To find the pressure at which In3Cu2Sn (Amm2) attains a mean nearest-neighbour distance of 2.81 Å, within 0.01 Å, we performed a series of r2SCAN calculations with VASP. Since runs are possible only at 0, 1.5, 3 and 4.5 GPa, the answer is restricted to these values.

The search started from 0 GPa, which gives a value of 2.83 Å.
It is known that pressure usually brings the atoms closer together. As the current result was too high, this pointed to 1.5 GPa as the next setting, and the run there gave 2.81 Å.
The result is thus within the tolerance, and the search concluded after two runs in total.